**Tuning the volume per atom of Mg2SeS (P-4m2) by strain along [100] under uniaxial stress**

Using r2SCAN in VASP, we search for the strain along [100] under uniaxial stress that gives Mg2SeS (P-4m2) a volume per atom of 24.150 Å³, within 0.010 Å³. The settings available for the runs were -3, -2, -1 and 0 %, and no others.

The first run, at −1 %, gives 24.235 Å³.

The value so far is too high. Since stretching a crystal usually gives it more volume, the next setting should lie on the side that corrects this, so we try −2 %, which gives 24.144 Å³.

The result is within the tolerance, so the search is complete after two runs in total.